The question here is which thickness of a hydrogen-capped film with (11-20) faces brings the ionisation energy of SnC (wurtzite) to 5.5 eV, within 0.1 eV. I ran HSE06@PBE in GPAW to find it. The crystal structures were relaxed beforehand with PBEsol, not with the method used here. The available runs cover 5.3, 7.1, 8.9 and 10.7 Å and nothing in between.

At 10.7 Å the result is 5.0 eV. My first run used a setting at one end of the available range, and the value came out too low. That left only the settings on one side. I ran 8.9 Å next, and it gave 5.1 eV.

Since the last step fell short, I continue to 7.1 Å and get 5.3 eV. I go further in the same direction, to 5.3 Å, and obtain 5.5 eV. That is close enough, so no further runs were needed.